The aim is to find, among 12 crystals of space group P-6m2, one with an elastic constant C11 of 208.3 GPa, within 20.0 GPa. Candidates are calculated one by one with PET-OMat-S in UPET 0.3.1.

Earlier calculations give the volume per atom of each candidate:

```
candidate	volume per atom (Å³)
Ir3Ru3W2	14.49
Al3Co	14.36
Ni3Pd	12.13
TaW2N3	10.58
Cu2SnBi	20.56
Mg4As2Te	30.44
Nb4VN5	10.65
Ti4ZnPbC2	14.88
Cu4Te3Se	19.89
MnIn2FeO6	12.24
Sr3Te2Se	36.00
Ni2CuSn	15.32
```

For crystals of space group P-6m2, previous results link a larger volume per atom to a lower elastic constant C11 in most cases, which informs the next choice. The search starts with Ni2CuSn, which gives 122.9 GPa. Since the value is below the target, a candidate with a smaller volume per atom follows: MnIn2FeO6, at 12.24 Å³. Result: 233.6 GPa. Too high. The next choice is Al3Co, whose volume per atom is larger at 14.36 Å³. It yields 139.2 GPa. Outcome: none. Interval for the volume per atom, from the results and the search rule: 12.24 Å³ to 14.36 Å³. Untried candidates in that interval: none. Closest result: MnIn2FeO6, 233.6 GPa.